We look for the biaxial strain in the (0001) plane at which MgZnHg6Te6SeS (R3m) has a strain normal to the plane of −1.0 %, within 0.1 %, and run PET-OMat-S+D3(BJ) calculations in UPET 0.3.1 to find it. For this question, the data set offers runs at -1.5, -0.75, +0.75 and +1.5 % and nowhere else.

The first run, at −1.5 %, gives 0.9 %.

The value so far is too high. Since a crystal that is stretched in a plane usually gets thinner across it, the search moves to +0.75 %, which gives −0.5 %.

The last two runs, joined by a straight line, point to about +1.55 %. The closest available setting, +1.5 %, gives −1.0 %.

This value falls within the tolerance of the target, so the search ends here after three runs.